## Reaching a target density in Si3Ge3N8 (C2) through the biaxial strain in the (010) plane

The question is at which biaxial strain in the (010) plane the density of Si3Ge3N8 (C2) reaches 4.517 g/cm³, within 0.006 g/cm³. I answered it with PBE calculations in GPAW 26.7.0. Calculations can only be done at 0, +0.75, +1.5 and +2.25 %.

The first run, at 0 %, gives 4.567 g/cm³. So far the value is too high. The next setting follows from the fact that stretching a crystal usually lowers its density, which points to +0.75 %. Its result is 4.536 g/cm³. Linearly, the last two runs point to about +1.21 %. The nearest setting is +1.5 %, and the calculation there gives 4.505 g/cm³. There is no setting between +0.75 % and +1.5 %, and the target of 4.517 g/cm³ sits between their results without either being within the tolerance. The closest is +1.5 %, giving 4.505 g/cm³. A linear estimate for the target is about +1.21 %.